The lattice parameter a of Sb (Pm-3m) should come to 2.95 Å, within 0.01 Å. Calculations in CP2K 2026.2 with LDA show at which pressure this happens. Runs are possible only at 0, 2, 4, 6 and 8 GPa.

We start at 0 GPa and get 3.05 Å. With the value too high, the search turns to 4 GPa, because pressure usually shortens the lattice parameters. The run gives 2.99 Å. The linear estimate from the last two runs is about 6.7 GPa. We run at 6 GPa, the closest available setting, and get 2.97 Å. The last two runs, joined by a straight line, point to about 8.0 GPa. The next run, at 8 GPa, the nearest available setting, gives 2.95 Å. The result is close enough to the target of 2.95 Å. The search stops here.